The goal is the share of Bi replaced by Sb that brings the density of GaBi (P4/nmm) to 8.4 g/cm³, within 0.1 g/cm³. We calculate with PBE in VASP 6.6.1. A run is possible at 0, 25, 50, 75 and 100 %, and at no setting in between or beyond.

A first run at 25 % returns 7.9 g/cm³. The value lies below the target. A single run cannot tell the direction, so we try 50 % next and obtain 7.3 g/cm³.

The last two runs, joined by a straight line, point to about 4 %. The closest available setting, 0 %, gives 8.4 g/cm³. With this result inside the tolerance, the search is complete.